The question addressed here is which of 9 crystals that contain sulfur reaches a formation energy of -0.5220 eV/atom, allowing a deviation of 0.0400 eV/atom. Candidates were calculated singly with PBE in the unnamed code.

The following table lists the volume per atom of each candidate, taken from earlier calculations.

| candidate | volume per atom (Å³) |
|---|---|
| NbAu3Se3S (R3m) | 28.12 |
| Mg2ZnGeS4 (P4mm) | 18.18 |
| Zr2HfS6 (P-3m1) | 20.38 |
| CuInS2 (P6_3/mmc) | 23.59 |
| NaY2ScS4 (C2/m) | 20.54 |
| Tl3AsS3 (R3m) | 29.24 |
| Pb4TeSeS2 (R3m) | 29.76 |
| ZrHf2SnS8 (I-42m) | 21.02 |
| ZnSO4 (F-43m) | 20.31 |

Among crystals that contain sulfur, a larger volume per atom has in earlier results mostly gone together with a higher formation energy, and the search makes use of this. The first candidate is NaY2ScS4, whose formation energy comes out as -1.8972 eV/atom. The value lies below the target. Pb4TeSeS2, whose volume per atom is larger at 29.76 Å³, is therefore calculated next and gives -0.5096 eV/atom. Since the value is within the tolerance, this crystal is identified as the one sought, and no further candidates need to be examined.